## Tuning the effective electron mass of Sc4N3F3 (C2) by strain along [100] under uniaxial stress

Target: an effective electron mass of 1.814 mₑ for Sc4N3F3 (C2), within 0.005 mₑ. The setting varied is strain along [100] under uniaxial stress, and the effective electron mass is calculated with PBEsol using VASP. Runs are available only at -2, 0, +1 and +2 %.

At 0 %, the starting point, the result is 1.842 mₑ. Since the value is too high and the direction is not yet known, a second run was made at +2 %. It gives 1.815 mₑ. That is within tolerance of the target, so the search stops here.